**Finding the strain along [001] under uniaxial stress that gives W2Si3Ge (I4_1md) a chosen density**

The task is to find the strain along [001] under uniaxial stress at which the density of W2Si3Ge (I4_1md) reaches 10.37 g/cm³, within 0.01 g/cm³. We answer this with MACE-MPA-0 calculations in MACE. Runs are limited to -1, 0, +1 and +2 %, and no other setting can be chosen.

Our first setting is 0 %. The result is 10.43 g/cm³.

The next run uses +1 %. It was chosen because the value so far is too high and because stretching a crystal usually lowers its density. The result is 10.37 g/cm³.

With that, the target is reached within the tolerance and the workflow stops.